### Finding the biaxial strain in the (0001) plane at which LiGaS2 (P-3m1) reaches a target mean nearest-neighbour distance

The question is at which biaxial strain in the (0001) plane the mean nearest-neighbour distance of LiGaS2 (P-3m1) reaches 2.5304 Å, within 0.0040 Å. We answer it with PBEsol calculations in VASP. Any run has to use one of -3, -1.5, 0, +1.5 and +3 %. Settings in between are not available.

At 0 % the result is 2.4920 Å. The value so far is too low. Since stretching a crystal usually moves its atoms apart, the next setting to try is +3 %, and it gives 2.5299 Å. This is close enough to 2.5304 Å, within the tolerance. The search ends after two runs.